Which of the 14 crystals that contain molybdenum has a maximum zone-centre phonon frequency without LO shift of 477 cm⁻¹, within 30 cm⁻¹? We calculate the maximum zone-centre phonon frequency without LO shift of one candidate after another with PET-MAD-S 1.6 in UPET. Earlier calculations provide the mean nearest-neighbour distance for each of the candidates, which we collect in the table below.

| candidate | structure | mean nearest-neighbour distance (Å) |
|---|---|---|
| NaAlMo2O8 | P2 | 1.845 |
| WMoB8 | C2/m | 1.872 |
| Ta3MoC4 | Pmmm | 2.205 |
| TaWMo4P6 | Pmm2 | 2.462 |
| HfMoO5 | C2 | 1.876 |
| TaMo6 | Fmmm | 2.726 |
| HfNbMo2N4 | P2/m | 2.207 |
| W2MoSiC2 | Amm2 | 2.255 |
| TaW2Mo2 | Cm | 2.744 |
| Al10WMo | P312 | 2.731 |
| Ta4MoC5 | R-3m | 2.214 |
| AlMo6Sn | Pm-3 | 2.527 |
| AgPtW3Mo3 | Pmmm | 2.785 |
| W2MoS9 | P-3m1 | 2.323 |

Among crystals that contain molybdenum, a larger mean nearest-neighbour distance has mostly gone together with a lower maximum zone-centre phonon frequency without LO shift in earlier results. This trend, which we apply only within crystals that contain molybdenum, guides our choice. The search starts with Ta4MoC5, for which the result is 619 cm⁻¹. The value is too high. A larger mean nearest-neighbour distance should help, so we take W2MoS9, whose mean nearest-neighbour distance is 2.323 Å, and obtain 484 cm⁻¹. This crystal satisfies the target of 477 cm⁻¹, which ends the search.